This search asks at which thickness of a film with (100) faces ZrHfCu (I4mm) reaches a density of states near the Fermi level of 1.11 states/eV per atom, within 0.02 states/eV per atom. The unnamed code with r2SCAN+SOC supplies the values. PBEsol provides the relaxed crystal structures that these calculations start from. The available runs use 4.7, 6.3, 7.9 and 9.5 Å, and nothing lies in between.

Starting at 7.9 Å, we find 0.94 states/eV per atom. The value is too low, but one run cannot tell us the direction. So we try 9.5 Å and obtain 0.86 states/eV per atom. This moves away from the target. We therefore turn to the other side and try 6.3 Å, which yields 1.10 states/eV per atom. The result falls within the tolerance, which completes the search.